This search asks which of 9 crystals of three elements has an elastic constant C33 of 127.3 GPa to within 3.0 GPa. Candidates are calculated one by one with Stillinger-Weber, using LAMMPS.

Earlier calculations give the volume per atom for every candidate, as listed here.

\begin{tabular}{lrr}
\hline
candidate & structure & volume per atom (Å³) \\
\hline
ZnHg2S3 & P3m1 & 23.201 \\
Hg5SeS4 & R3m & 25.689 \\
Hg5Te4Se & I-4 & 32.514 \\
Cd3TeS2 & P3m1 & 27.593 \\
Hg5Te3Se2 & I-4m2 & 31.401 \\
Zn2CdS3 & P3m1 & 21.354 \\
Zn6TeSe5 & P3m1 & 23.837 \\
Hg6SeS5 & P-4m2 & 25.603 \\
ZnCdTe2 & R3m & 31.019 \\
\hline
\end{tabular}

In earlier results for crystals of three elements, a larger volume per atom usually came with a lower elastic constant C33. The search makes use of this.

For Hg5Te4Se, the first candidate, the elastic constant C33 is 59.1 GPa.

Since the value is too low, we move to Zn2CdS3, which has a smaller volume per atom (21.354 Å³). The result is 131.9 GPa.

A linear estimate from the last two results places the target near a volume per atom of 22.059 Å³. The closest remaining candidate is ZnHg2S3, with 23.201 Å³. It gives 126.0 GPa.

This crystal meets the target of 127.3 GPa, so the search stops after three runs.